### Finding the biaxial strain in the (001) plane that gives CsClO3 (Pnma) a chosen volume per atom

At which biaxial strain in the (001) plane does the volume per atom of CsClO3 (Pnma) reach 22.45 Å³ within 0.04 Å³? Determined by calculations with r2SCAN in VASP. Only the settings 0, +1.2, +2.4 and +3.6 % are available for runs.

Run 1 at 0 %: 21.90 Å³.

As stretching a crystal usually gives it more volume, a value that is too low points to +1.2 %. That run gives 22.18 Å³.

A straight line through the last two runs reaches the target at about +2.4 %. The nearest available setting, +2.4 %, gives 22.45 Å³.

The search is complete after three runs, as this result lies within tolerance.